This workflow searches for the biaxial strain in the (001) plane that brings the volume per atom of ZrHf5N6 (P2/m) to 11.264 Å³ (tolerance 0.020 Å³). Each run is a PBEsol calculation in VASP 6.6.1. The workflow supports runs at the following settings only: -1, 0, +1 and +2 %.

We start at 0 %, which gives 11.400 Å³.

Because stretching a crystal usually gives it more volume and the current value is too high, the workflow selects -1 % as the next setting. It returns 11.271 Å³. That is within the tolerance of the target value, and no further runs are needed.